Determination of the share of N replaced by P at which GaN (rock salt) attains a target lattice parameter a

The aim was to find the share of N replaced by P for which the lattice parameter a of GaN (rock salt) equals 5.068 Å to within 0.040 Å. To this end, PBEsol calculations were run with the unnamed code. Only the settings 0, 25, 50, 75 and 100 % can be used for the runs.

At 0 %, a value of 4.220 Å was obtained in the first run.

A value below the target was obtained in the first run, which used a setting at one end of the range. The search is therefore continued on the one remaining side, with 50 %. The result is 4.732 Å.

A straight line through the last two runs reaches the target at about 83 %. The nearest available setting, 75 %, was used next and gave 4.925 Å.

The last two results, joined by a straight line, place the target at about 94 %. At 100 %, the nearest setting available, 5.088 Å was obtained.

The target of 5.068 Å is thus met within the tolerance, and the search is ended after four runs.